### The density of CsCeO2 (P4/mmm) as a function of strain along [001] under uniaxial stress: locating a target value

At what strain along [001] under uniaxial stress does the density of CsCeO2 (P4/mmm) reach 5.92 g/cm³, to within 0.01 g/cm³? We answer this with LDA calculations in VASP. Calculations are available only at -1, 0, +1 and +2 %, so the answer has to be one of these settings.

We begin at 0 % and obtain 5.97 g/cm³. With the value too high, the relevant fact is that stretching a crystal usually lowers its density. Accordingly the next run uses +2 %, giving 5.87 g/cm³. Fitting a straight line to the last two runs puts the target at about +1.0 %. We take +1 %, as close as we can get, and find 5.92 g/cm³. That is close enough to 5.92 g/cm³, and the search stops after three runs.